The question is at which pressure the volume per atom of AlGa3B2N6 (Cm) reaches 8.877 Å³, within 0.020 Å³. Calculations with PBEsol in VASP answer it. Runs are possible only at the following settings: 0, 4, 8 and 12 GPa.

The first setting is 0 GPa. It yields 9.310 Å³.

The last result was too high. It follows from physics that pressure lowers the volume per atom. The search accordingly proceeds to 8 GPa. The run gives 9.002 Å³.

A linear estimate from the last two runs gives about 11.2 GPa. The closest setting available is 12 GPa. The run there gives 8.866 Å³.

This lies within the tolerance. The search ends after three runs.

The following table gives every run described so far. The rows follow the order in which the runs were made.

| pressure (GPa) | volume per atom (Å³) |
|---|---|
| 0 | 9.310 |
| 8 | 9.002 |
| 12 | 8.866 |